# Finding a match for a specified mean nearest-neighbour distance among crystals that contain tin

To find a crystal among 12 crystals that contain tin whose mean nearest-neighbour distance equals 2.06 Å within 0.04 Å, we calculated the mean nearest-neighbour distance candidate by candidate using PET-OMat-S in UPET. Each candidate's mean atomic mass was known beforehand and is given in the table below.

```
candidate   structure  mean atomic mass (u)
SnSb             I4mm                   120
CsSnI2Cl       P4/mmm                   108
Sn3SeS2        I4/mmm                    83
KSnAs          P6_3mc                    78
SiGe2Sn           R3m                    73
FeCo2SnC       P4/mmm                    61
VFe2Sn        Heusler                    70
MgSnO3           Pnma                    38
LaNbSn2O6      P4/mmm                    57
CdSnSe           Cmme                   103
BaLi2SnSe4      I-42m                    73
NiPdSn2         P-3m1                   101
```

Earlier results for crystals that contain tin show that those with a higher mean atomic mass mostly also have a larger mean nearest-neighbour distance, and this trend guided the choice among the candidates. The first candidate, VFe2Sn, gives a mean nearest-neighbour distance of 2.59 Å. This is above the target, so we turned to a crystal with a lower mean atomic mass, namely MgSnO3 (38 u), which gives 2.06 Å. This candidate is accordingly the crystal in question, which brought the search to an end.